Finding the biaxial strain in the (010) plane that gives Sc7InN8 (C2/m) a target density

Which biaxial strain in the (010) plane brings the density of Sc7InN8 (C2/m) to 4.830 g/cm³, within 0.007 g/cm³? The answer is sought with r2SCAN+D3(BJ)-ATM in the unnamed plane-wave code. Calculations are available only at the following settings: -1, -0.5, 0, +0.5 and +1 %.

The first run, at 0 %, gives 4.909 g/cm³.

The value so far is too high. Since stretching a crystal usually lowers its density, the next run moves to +0.5 %, which gives 4.871 g/cm³.

The last two runs, joined by a straight line, point to about +1.04 %. The run at +1 %, the nearest setting, gives 4.834 g/cm³.

This lies within the tolerance of the target, so the search ends after three runs.